An effective electron mass of 0.399 mₑ, within 0.020 mₑ, is the target of this search among 11 crystals that contain aluminium. For each candidate, the effective electron mass is obtained from a separate LAK calculation in VASP 6.6.1. The crystal structures used here had been relaxed beforehand with PBEsol. Values of band gap from earlier calculations are given for each candidate in the following table.

\begin{tabular}{lrr}
\hline
candidate & structure & band gap (eV) \\
\hline
Al3BN4 & Pm & 5.301 \\
AlIn4As3N2 & C2 & 0.311 \\
Lu2ScAlO6 & P4/mmm & 3.182 \\
Sc2Al3In3O12 & R3 & 4.084 \\
AlGaInSb3 & P3m1 & 0.389 \\
AlGa2N3 & Imm2 & 3.376 \\
Al7GaN8 & P3m1 & 4.504 \\
AlGaO3 & Cm & 4.273 \\
LiLu4AlS8 & F-43m & 2.028 \\
Al2In5As6P & Imm2 & 1.240 \\
Al2GaInO6 & R3 & 4.110 \\
\hline
\end{tabular}

For crystals that contain aluminium, it is known from earlier results that a larger band gap is mostly accompanied by a larger effective electron mass. This trend is used to select the next candidate.

1. The first candidate is AlGaInSb3, for which an effective electron mass of 0.049 mₑ is obtained.
2. A larger band gap is sought in the next candidate because the last result lies below the target. This leads to AlGaO3, with 4.273 eV, which gives 0.343 mₑ.
3. A linear estimate from the last two results places the target near a band gap of 5.013 eV. The closest remaining candidate is Al3BN4, at 5.301 eV, which yields 0.393 mₑ.

This is within the tolerance around the target of 0.399 mₑ, so this crystal is the one sought. The search is ended after three runs.